At what share of Se replaced by Te is the mean nearest-neighbour distance of SnSeS (single layer) equal to 2.644 Å, within 0.004 Å? We answer with PBEsol runs in GPAW. Only the settings 0, 25, 50, 75 and 100 % can be used for runs.

The first run, at 75 %, gives 2.688 Å. Too high. A single run does not tell the direction, so we try 50 % as well and get 2.656 Å. Still short of the target in the right direction, we move further to 0 %. It yields 2.623 Å. By a straight line through the last two runs, the target lies at about 32 %. Running 25 %, the closest available, yields 2.644 Å. This lies within the tolerance, so the search ends after four runs.